Goal: find the biaxial strain in the (11-20) plane that gives Cu (hcp) a strain normal to the plane of -1.07 %, to within 0.30 %. Each run is a PET-OMat-S calculation in UPET. The available settings are -2.4, -1.2, +1.2 and +2.4 %. No other settings can be run.

A first calculation at -1.2 % returns 1.38 %. So far the result is too high. We know that a crystal that is stretched in a plane usually gets thinner across it. This points to +2.4 %, which gives -1.95 %. A straight line through the last two runs reaches the target near +1.4 %. The closest available setting is +1.2 %, which gives -1.09 %. The value is close enough. The search ends after three runs.

Below is the full list of runs, in the order they were made.

| strain (%) | normal strain (%) |
|---|---|
| -1.2 | 1.38 |
| 2.4 | -1.95 |
| 1.2 | -1.09 |